The aim is to identify, among 9 crystals of space group R3, a crystal whose density is 5.951 g/cm³ within 0.200 g/cm³. Candidates are calculated sequentially with PBE, using CP2K. The following table lists the mean atomic mass, already known, for each candidate.

| candidate | mean atomic mass (u) |
|---|---|
| Lu3GaO6 | 69.06 |
| V2InTlO6 | 51.71 |
| LuAlGa2S6 | 53.38 |
| Pd4Si3Ge | 72.82 |
| Na5Li3HfO6 | 27.35 |
| LuAlGa2O6 | 43.74 |
| Sc3AlO6 | 25.78 |
| LuScAlBiO6 | 55.19 |
| Ir4Si3Ge | 115.72 |

Earlier results show that for crystals of space group R3 the density is mostly higher when the mean atomic mass is higher. The choice of candidates follows this trend.

1. The first candidate is LuScAlBiO6, with a calculated density of 7.298 g/cm³.
2. As the result lies above the target, LuAlGa2O6 is chosen next for its lower mean atomic mass of 43.74 u. It yields 6.874 g/cm³.
3. Since the value exceeds the target, the search moves to a lower mean atomic mass and takes Na5Li3HfO6 (27.35 u). Its result is 3.726 g/cm³.

The mean atomic mass of the wanted crystal is expected to lie between 27.35 u and 43.74 u, according to the results to date and the rule that guided the search. No untried candidate falls within these bounds, so the search ends here. The closest value, 6.874 g/cm³, was obtained for LuAlGa2O6.